A target ionisation energy among films with (001) faces

Here there are 10 films with (001) faces, and the goal is the one whose ionisation energy comes to 6.3 eV, within 0.2 eV. Each candidate is calculated separately with HSE06, using VASP. The geometries used here come from an earlier relaxation with PBE.

The earlier calculations give us the band gap of every candidate, as the table shows:

| candidate | crystal structure | film | band gap (eV) |
|---|---|---|---|
| Si2SnO6(001) | – | 8 Å, Sn at the surface | 1.6 |
| Hg2As3I(001) | C2/c | 4.2 Å | 2.0 |
| Si(001) | C2/m | 4.7 Å, H-capped | 2.7 |
| ScAlO3(001) | Pnma | 9.9 Å | 5.1 |
| Na2InCuP2(001) | P-4m2 | 7.1 Å | 0.8 |
| SiO2(001) | P4_12_12 | 12.4 Å | 5.4 |
| Li2HIO(001) | Pnma | 9.9 Å | 4.7 |
| AlPO4(001) | P2_1 | 4.5 Å | 7.3 |
| Ge2Sn3O10(001) | – | 8 Å, Ge at the surface | 2.0 |
| Ge(001) | P4_32_12 | 3.6 Å, H-capped | 3.6 |

We lean on earlier results for films with (001) faces here, which show that those with a larger band gap mostly also have a higher ionisation energy. We start with AlPO4(001), and its ionisation energy comes out as 9.6 eV. We're above the target, so we pick Ge(001), whose band gap of 3.6 eV is smaller. That gives 6.3 eV. So this is the crystal we were looking for.